The question here is at which strain along [010] under uniaxial stress the band gap of BN (Fmm2) reaches 3.15 eV, within 0.01 eV. Calculations with LDA in CP2K 2026.2 are used to answer it. Calculations are available only at the following settings: -3, -2, -1 and 0 %.

We begin at 0 % and obtain 3.34 eV. Starting at the limit of the range, the first run gave too high a value. The remaining settings all lie on one side of it. Of these, -1 % comes next. Its run gives 3.28 eV.

From a linear estimate based on the last two runs, the target should be reached near -3.2 %. The closest setting we can use is -3 %, and it yields 3.15 eV. This is within the tolerance, so the search ends here after three runs.

The following table gathers the runs described in this section, arranged in the order in which they were performed.

| strain (%) | band gap (eV) |
|---|---|
| 0 | 3.34 |
| -1 | 3.28 |
| -3 | 3.15 |